### Among crystals of space group P6_3/mmc that contain carbon, a crystal with the wanted density

Among 12 crystals of space group P6_3/mmc that contain carbon, the aim is to find a crystal with a density of 5.1 g/cm³, within 0.3 g/cm³. The calculations use SevenNet-l3i5 in SevenNet and treat one candidate at a time. The mean atomic mass of each candidate is already known and is listed below.

```json
[
  {"candidate": "Zr4Al3C6", "mean atomic mass (u)": 39.8},
  {"candidate": "V2GaC", "mean atomic mass (u)": 45.9},
  {"candidate": "Hf3Al3C5", "mean atomic mass (u)": 61.5},
  {"candidate": "V2SnC", "mean atomic mass (u)": 58.2},
  {"candidate": "Nb2PC", "mean atomic mass (u)": 57.2},
  {"candidate": "Ta3SiC2", "mean atomic mass (u)": 99.2},
  {"candidate": "Zr2CS", "mean atomic mass (u)": 56.6},
  {"candidate": "Zr3AlC2", "mean atomic mass (u)": 54.1},
  {"candidate": "C", "mean atomic mass (u)": 12.0},
  {"candidate": "Hf2InC", "mean atomic mass (u)": 121.0},
  {"candidate": "Zr2InC", "mean atomic mass (u)": 77.3},
  {"candidate": "LiBC", "mean atomic mass (u)": 9.9}
]
```

Earlier results for crystals of space group P6_3/mmc that contain carbon show that those with a higher mean atomic mass mostly have a higher density. This guides the choice of the next candidate. Starting with V2SnC, the calculation gives 7.0 g/cm³. This is too high, so a crystal with a lower mean atomic mass is next: V2GaC, whose mean atomic mass is 45.9 u. It gives 6.4 g/cm³. According to a straight line through the last two results, a mean atomic mass of about 19.2 u should meet the target. The closest of the remaining crystals is C, with 12.0 u, which gives 3.5 g/cm³. A straight line through the last two results puts the target at a mean atomic mass of about 30.7 u. Of the candidates left, Zr4Al3C6 comes nearest (39.8 u), and it gives 5.3 g/cm³. This matches the target of 5.1 g/cm³, so the search stops with this crystal.